At what biaxial strain in the (001) plane does the mean nearest-neighbour distance of ZrHf2NbO8 (Pmm2) come to 2.0691 Å (within 0.0010 Å)? To find out, we ran PET-OMat-S calculations in UPET. Runs can only be done at the following settings: -0.8, 0, +0.8 and +1.6 %.

At 0 %, the first calculation gives 2.0733 Å. So far the result is too high. The physics helps here: stretching a crystal usually moves its atoms apart. Following that, we go to -0.8 %, which gives 2.0663 Å. Between the neighbouring settings -0.8 % and 0 %, the result passes 2.0691 Å, but neither run is close enough to count. The best we have is -0.8 %, with 2.0663 Å. If the result changed linearly between the two, the target would be reached at about -0.48 %.